We calculate the density of 12 crystals that contain iridium one by one with PW91 in SIESTA until one lands within 0.4 g/cm³ of 16.7 g/cm³.

Each candidate's mean atomic mass is already known and appears below.

```
candidate           mean atomic mass (u)
Pd2PtIrSi2Ge2 (Pm)                   100
IrMo (Pmma)                          144
TiIr2WO8 (Pm)                         62
Ni7IrSi8 (Cm)                         52
Ir4SiGe (P-6m2)                      145
CoNi2IrSi4 (Pm)                       60
NiIrGe2 (P2_1/m)                      99
IrSn2 (fluorite)                     143
PdIrGe (P4/nmm)                      124
IrW2MoO8 (Cmm2)                       65
Co2NiIr (Pmmm)                        92
Co2IrSi6 (Immm)                       53
```

Earlier results show a trend within crystals that contain iridium. A higher mean atomic mass mostly comes with a higher density, which points to the next candidate.

The first candidate is IrSn2, with a density of 10.6 g/cm³.

Below target. Next comes Ir4SiGe, with a higher mean atomic mass (145 u), and the result is 16.7 g/cm³.

That result matches the target within the tolerance, and this crystal is the one the search looks for.